The aim is to find the biaxial strain in the (0001) plane at which Si6Ge (R3m) has a mean nearest-neighbour distance of 2.3484 Å within 0.0010 Å, using Tersoff calculations in LAMMPS. Runs are available only at -1, 0, +1 and +2 %.

The first run, at 0 %, gives 2.3576 Å.

The last result is too high. Given that stretching a crystal usually moves its atoms apart, the search continues with -1 %. The result there is 2.3486 Å. This meets the target of 2.3484 Å within the allowed deviation. No further runs are needed.